To find the biaxial strain in the (010) plane that gives Ni4B3 (Pnma) a volume per atom of 8.20 Å³ (within 0.01 Å³), I ran UPET with PET-OMAD-S at several settings. We can only run it at -1.6, -0.8, 0, +0.8 and +1.6 %.

I began with a run at 0 %. It came out at 8.15 Å³. The value is too low. From physics, stretching a crystal usually gives it more volume. So the next run uses +1.6 %. The result is 8.25 Å³.

From the last two runs, a linear estimate gives roughly +0.80 %. So I ran +0.8 %, the nearest setting. That gave 8.20 Å³. This lies within the tolerance of the target. The search took three runs.

Here are all the runs, in the order I made them.

<table>
<tr><th>strain (%)</th><th>volume per atom (Å³)</th></tr>
<tr><td>0</td><td>8.15</td></tr>
<tr><td>1.6</td><td>8.25</td></tr>
<tr><td>0.8</td><td>8.20</td></tr>
</table>